## Tuning the minimum direct gap of KNbO3 (P4mm) by strain along [100] under uniaxial stress

We search for the strain along [100] under uniaxial stress that brings the minimum direct gap of KNbO3 (P4mm) to 3.576 eV ± 0.010 eV, using G0W0@LDA in ABINIT. All structures were taken from an earlier relaxation with PBEsol. No settings other than 0, +0.8, +1.6 and +2.4 % can be run.

A first calculation at 0 % returns 3.802 eV. Too high a value from the first run, made at the outermost setting, leaves one side to search. Running +0.8 % next yields 3.730 eV. A straight line through the two latest results crosses the target at roughly +2.51 %. With +2.4 % as the nearest available setting, the run gives 3.580 eV. The tolerance is met, and the search concludes.